The aim here is to find which of 12 crystals that contain sulfur has a minimum direct gap of 5.155 eV within 0.100 eV, calculating the minimum direct gap with PBEsol in CP2K for one candidate at a time. Each structure entered these calculations after a prior relaxation with r2SCAN. Each candidate's mean atomic mass, available before the search, appears in the table below.

```
candidate              mean atomic mass (u)
LiAuH2S2 (Pm)                            45
RbPt2S3 (R-3m)                           95
ZrHf3S8 (P2/m)                           74
KAuH2S2 (Pm)                             50
ZnHgS2 (P3m1)                            83
Na2SrSiS4 (I-42m)                        36
Na2SO4 (Fddd)                            20
AlCuSeS (I2_12_12_1)                     50
Zn3Se2S (Cmc2_1)                         64
CsPt2S3 (R-3m)                          103
LuScB2S6 (R-3)                           43
Rb2TiCu2S4 (P4_2/mcm)                    53
```

The choice of candidates was guided by a trend seen earlier for crystals that contain sulfur: where the mean atomic mass is higher, the minimum direct gap is mostly smaller. Starting with CsPt2S3, the calculation yields 1.278 eV. As the result falls short of the target, Na2SrSiS4, with a lower mean atomic mass of 36 u, is calculated next and gives 2.996 eV. Being too low, the result leads to Na2SO4, a candidate with a lower mean atomic mass of 20 u. Its calculation gives 5.193 eV. The search closes with Na2SO4, whose value of 5.193 eV meets the target of 5.155 eV, after three runs.